At what strain along [0001] under uniaxial stress does the volume per atom of S (P3_221) come to 27.079 Å³? A result within 0.020 Å³ is accepted, and each run is made with HSE06+D3 in VASP. The settings at which a calculation may be performed are restricted to -0.75, 0, +0.75 and +1.5 %.

At 0 %, the calculation yields 26.847 Å³. It is known that stretching a crystal usually gives it more volume. With the current value too low, the setting is therefore moved to +0.75 %, and 26.991 Å³ is obtained.

If the last two points are joined by a straight line, the target is met at roughly +1.21 %. At +1.5 %, the nearest setting that can be used, the result is 27.069 Å³. This is within the tolerance, and the search is ended.

A summary of all runs is given in the following table, arranged in the order in which they were made.

| strain (%) | volume per atom (Å³) |
|---|---|
| 0 | 26.847 |
| 0.75 | 26.991 |
| 1.5 | 27.069 |